**Search among crystals that contain magnesium for a wanted minimum direct gap**

This search went through 10 crystals that contain magnesium to find one with a minimum direct gap of 1.736 eV, within 0.100 eV, with the minimum direct gap obtained for each candidate in turn from PBEsol+SOC calculations in GPAW. The calculations started from crystal structures that had been relaxed with PBEsol.

The mean atomic mass of each candidate was already known and is listed below.

| candidate | structure | mean atomic mass (u) |
|---|---|---|
| CsKMgS2 | P-4m2 | 52.1 |
| MgO | rock salt | 20.2 |
| CsKMgSe2 | P-4m2 | 70.9 |
| MgTe | P6_422 | 76.0 |
| MgF2 | fluorite | 20.8 |
| CsKMgTe2 | P-4m2 | 90.3 |
| MgSe2 | Pa-3 | 60.7 |
| MgCd3Se2S2 | Cmm2 | 72.9 |
| MgTe2 | Pa-3 | 93.2 |
| MgTe | zinc blende | 76.0 |

Among crystals that contain magnesium, earlier results indicated that the minimum direct gap was mostly smaller where the mean atomic mass was higher. The search was guided by this.

First, MgF2 was calculated, giving a minimum direct gap of 6.894 eV.

Since the value was too high, the next candidate had a higher mean atomic mass. This was CsKMgTe2, with a mean atomic mass of 90.3 u, and it gave 1.381 eV.

That was too low, so a crystal with a lower mean atomic mass came next: MgTe (P6_422), whose mean atomic mass was 76.0 u. It gave 1.592 eV.

The last two results, joined by a straight line, suggested a mean atomic mass of about 66.2 u. The next run was therefore for CsKMgSe2, at 70.9 u, and gave 1.716 eV.

This crystal met the requirement, and no further candidates were checked.